Using UPET 0.3.1 and PET-MAD-S 1.6+D3(BJ), we look for the pressure at which the calculated lattice parameter a of SrPbBr4 (P4/nmm) equals 5.4888 Å, allowing a deviation of 0.0200 Å. For this task, the runs have been set up at 0, 2, 4 and 8 GPa and at no other settings.

The first calculation, at 0 GPa, yields 5.7278 Å.

Since the value is too high and pressure usually shortens the lattice parameters, there is no need to test settings on the other side. The next run, at 4 GPa, produces 5.4794 Å. That is close enough to the target of 5.4888 Å, and the search stops after two runs.